Screening crystals of space group Cm for a target mean nearest-neighbour distance

Aim: among 12 crystals of space group Cm, find one with a mean nearest-neighbour distance of 1.842 Å, within 0.030 Å. Candidates are calculated one by one with PBE in SIESTA. The mean atomic mass of each candidate is already known:

```
candidate   mean atomic mass (u)
Nb3V3CN5                      43
MnH4BrClO2                    23
AlGa4InN6                     42
ScGa3O6                       35
In2SiGeO7                     40
Ta3Ge3SnC                    111
MgZnGe2O6                     33
AlGa4InAs6                    73
Al3GaSb3N                     66
In2GeSnO7                     48
Bi3SbTe5Se                   147
AlGa4InP6                     51
```

The choice is guided by earlier results for crystals of space group Cm: a higher mean atomic mass has mostly come with a larger mean nearest-neighbour distance. First candidate: Ta3Ge3SnC, with a mean nearest-neighbour distance of 2.330 Å. The result is too high. Next comes Al3GaSb3N, whose mean atomic mass is lower (66 u). It gives 2.325 Å. To come down, the next choice is MnH4BrClO2, whose mean atomic mass of 23 u is lower. It gives 1.400 Å. Linear estimate: a mean atomic mass of about 44 u. Nearest remaining candidate Nb3V3CN5 (43 u), result 2.116 Å. A straight line through the two latest results reaches the target at a mean atomic mass of about 35 u. Next is ScGa3O6, the closest left at 35 u, giving 1.948 Å. From the last two results, a straight line points to a mean atomic mass near 30 u. MgZnGe2O6 is nearest among those left, with 33 u, and gives 1.837 Å. With this result the search has found its crystal, after six runs.